Target: a minimum direct gap of 4.066 eV within 0.010 eV for AlN (wurtzite). Variable: pressure. Calculations: PBE, GPAW. Only the settings 0, 1.5, 3, 4.5 and 6 GPa are available for calculation.

First run, at 0 GPa: 4.003 eV.

The starting setting was at one end of the range, and it fell short. Hence only settings on the opposite side are left, and 1.5 GPa is tried next, giving 4.066 eV.

The result lies within the tolerance around the target 4.066 eV. The search stops after two runs.